**Matching a target band gap among crystals that contain rubidium**

Which of 10 crystals that contain rubidium has a band gap of 3.37 eV, within 0.20 eV? The band gap is calculated with HSE06@PBE in GPAW, one candidate at a time. Before these calculations, the crystal structures were relaxed with r2SCAN. Here is the mean atomic mass of every candidate, which is known beforehand.

| candidate | mean atomic mass (u) |
|---|---|
| Rb2Pt3Se4 (Fmmm) | 119 |
| Rb2PtCl6 (Fm-3m) | 64 |
| RbAlF4 (P4/mbm) | 31 |
| RbBSe3 (P2_1/c) | 67 |
| RbCdI3 (P6_3mc) | 116 |
| Rb2PdBr6 (Fm-3m) | 84 |
| Rb2IBrO6 (R3m) | 47 |
| CsRb3Li2In2Cl12 (R3m) | 53 |
| RbSb2 (C2/m) | 110 |
| RbZn2BCl2O3 (R32) | 38 |

Previous results for crystals that contain rubidium point to a simple pattern. Where the mean atomic mass is higher, the band gap is mostly smaller, and the search follows that. The first candidate is RbCdI3, with a band gap of 2.76 eV. That is too low, so a crystal with a lower mean atomic mass is next: RbSb2, whose mean atomic mass is 110 u. It gives 0.79 eV. The result for RbSb2 moved away from the target, against the rule of thumb, so mean atomic mass is not all that counts. The search goes on. Since the value falls short, we turn to Rb2PdBr6, with a lower mean atomic mass of 84 u. The result is 1.43 eV. Too low, so the next pick has a lower mean atomic mass. That is Rb2PtCl6, at 64 u, and it comes out at 3.23 eV. That is a match, which ends the search after four runs.